We want to know at which strain along [010] under uniaxial stress the transverse strain of GaIn3SbP3 (Pm) comes to 0.294 %, allowing a deviation of 0.030 %. Calculations with PET-MAD-S 1.6 in UPET give the answer. The runs can only be made at the following settings: -1, -0.5, +0.5 and +1 %.

As a starting point, we take +1 %. The result is −0.268 %. At this point the value is too low. It is known that a crystal that is stretched in one direction usually shrinks across it, so the search moves to +0.5 %. The result there is −0.132 %. A linear estimate from the last two runs puts the target near −1.07 %. The nearest setting we can use is −1 %. It gives 0.278 %. With this result close enough to 0.294 %, the search ends after three runs.